**Finding the pressure at which Sr2HfSnO6 (C2/m) reaches a target minimum direct gap**

At which pressure does the minimum direct gap of Sr2HfSnO6 (C2/m) reach 4.40 eV, within 0.03 eV? This question is answered by calculations with PBEsol in VASP. Runs are available at 0, 4, 8 and 12 GPa and at no other settings.

The first run, at 0 GPa, gives 4.18 eV. An extreme setting was tried first. Its result falls short of the target, which leaves settings on one side only. Next: 4 GPa, with 4.40 eV. This agrees with the target of 4.40 eV within the tolerance, which concludes the search after two runs.